### Finding the share of Se replaced by S at which Bi2Sb2Te3Se3 (single layer) reaches a target lattice parameter a

Calculations with RPBE+D3 in VASP are used to find the share of Se replaced by S that brings the lattice parameter a of Bi2Sb2Te3Se3 (single layer) to 4.213 Å, within 0.002 Å. Calculations can be done at 0, 33.3, 66.7 and 100 % and at no other setting.

The first value, obtained at 33.3 %, is 4.228 Å. With the value too high and the direction unknown after one run, the next run is at 66.7 %. It yields 4.212 Å. This is within the tolerance, and the search ends.